The question for this part of the work was at what pressure the basal-plane Drude plasma energy of CuAu (P4/mmm) comes to 8.73 eV, within 0.01 eV. We answered it with r2SCAN calculations in the unnamed plane-wave code. Our runs are restricted to 0, 5, 10 and 20 GPa, which means any answer must come from among these points.

Our starting point was 0 GPa, where the calculation gave 8.70 eV. After the first run, made at an extreme of the range, came out too low, the direction of the search was fixed, and the following run at 5 GPa produced 8.73 eV. That is close enough to the target of 8.73 eV, and no further runs were needed.